### Screening point defects in crystals that contain calcium for a specified change in volume per atom

It was to be found which of 13 point defects in crystals that contain calcium reaches a change in volume per atom of 9.536 %, within 0.200 %. For this, the candidates were calculated one at a time with PBE, using the unnamed plane-wave code.

Earlier calculations have already provided the distance to the site's neighbours of every candidate. These values are listed here:

| candidate | crystal structure | defect | mean distance to neighbours (Å) |
|---|---|---|---|
| Ca3TiBi2C | P-6m2 | Ge-doped, cell of 28 atoms | 3.457 |
| BaCaSb4 | Pm | Ge-doped, cell of 24 atoms | 2.825 |
| KCaCO3F | P-6m2 | Na-doped, cell of 28 atoms | 2.804 |
| CaTl | CsCl type | 12.5% Hf | 3.192 |
| CaTe | rock salt | S-doped, cell of 32 atoms | 3.018 |
| Ca2NbBiO6 | Amm2 | Ta-doped, cell of 40 atoms | 1.862 |
| BaCaCd4Sb4 | P2/m | 25% Ga | 3.113 |
| CaMnF4 | I4/mcm | In-doped, cell of 24 atoms | 2.459 |
| BaSrCa2N2Cl2 | R3m | Se-doped, cell of 32 atoms | 3.009 |
| Ca2Mg4AsN3 | Cm | Na-doped, cell of 30 atoms | 2.722 |
| Ca3ZnCu2O6 | P2/m | 16.7% N | 1.752 |
| Ca2SnO4 | Pbam | Sb-doped, cell of 28 atoms | 2.162 |
| CaO | I4/mmm | Y-doped, +3% biaxial strain in the (001) plane, cell of 32 atoms | 2.363 |

The candidates were chosen with the help of earlier results for point defects in crystals that contain calcium, in which a larger distance to the site's neighbours mostly goes together with a smaller change in volume per atom.

1. The search was started with Ta-doped Ca2NbBiO6, which gave 0.064 %.
2. Too low, so the search moved to a smaller distance to the site's neighbours, choosing Ca3ZnCu2O6 with 16.7% N at 1.752 Å. It gave 9.569 %.

The tolerance is met, so this is the crystal that was being looked for.